Suppose we need a density of 7.20 g/cm³, within 0.40 g/cm³, and have 10 crystals that contain tungsten to choose from. Using PBEsol in VASP, we calculate the density of one candidate after another.

For guidance we use the mean atomic mass, which is known for all candidates:

```json
[
  {"candidate": "Co3W", "structure": "P6_3/mmc", "mean atomic mass (u)": 90},
  {"candidate": "CuRuWMo", "structure": "Pmm2", "mean atomic mass (u)": 111},
  {"candidate": "K2CuWF6", "structure": "Fm-3m", "mean atomic mass (u)": 44},
  {"candidate": "Nb3W", "structure": "R-3m", "mean atomic mass (u)": 116},
  {"candidate": "Nb3W", "structure": "P2/m", "mean atomic mass (u)": 116},
  {"candidate": "NbVWMoO10", "structure": "Pmm2", "mean atomic mass (u)": 42},
  {"candidate": "WSi2GeO8", "structure": "P3m1", "mean atomic mass (u)": 37},
  {"candidate": "Ta3WC4", "structure": "Pm-3m", "mean atomic mass (u)": 97},
  {"candidate": "AlW3", "structure": "Pm-3n", "mean atomic mass (u)": 145},
  {"candidate": "VW3Si4", "structure": "Pmm2", "mean atomic mass (u)": 89}
]
```

In earlier results for crystals that contain tungsten, the density mostly rises with the mean atomic mass, so a higher mean atomic mass points to a higher density. This guides our choice.

1. We start with Co3W. Its density comes out as 13.45 g/cm³.
2. That is too high, so the next crystal should have a lower mean atomic mass: WSi2GeO8, with 37 u. It gives 2.83 g/cm³.
3. The result is below the target, so we move to a higher mean atomic mass. The crystal K2CuWF6, at 44 u, gives 4.87 g/cm³.
4. That is too low, so the next crystal should have a higher mean atomic mass: VW3Si4, with 89 u. It gives 10.38 g/cm³.

The search ends here without a match. From the results so far and the search rule, the crystal we want should have a mean atomic mass between 44 u and 89 u, but none of the untried candidates falls in that range. The closest result was that of K2CuWF6, at 4.87 g/cm³.